Here we look for the share of Cl replaced by F at which the density of NaCl (rock salt) equals 2.243 g/cm³, within 0.010 g/cm³, based on PBEsol calculations in VASP 6.6.1. Runs are available only at the following settings: 0, 25, 50, 75 and 100 %.

The first run, at 100 %, gives 2.814 g/cm³. Since the first value, taken at one end of the available settings, was too high, the remaining candidates all lie on a single side. Next comes 75 %, and it gives 2.483 g/cm³. Drawing a straight line through the last two results puts the target near 57 %. The closest setting on offer is 50 %, and it gives 2.323 g/cm³. Going the same way a bit further, the run at 0 % gives 2.206 g/cm³. A straight line through the last two runs reaches the target at about 16 %. The nearest available setting is 25 %, which gives 2.243 g/cm³. This is close enough to 2.243 g/cm³, so no further runs are needed.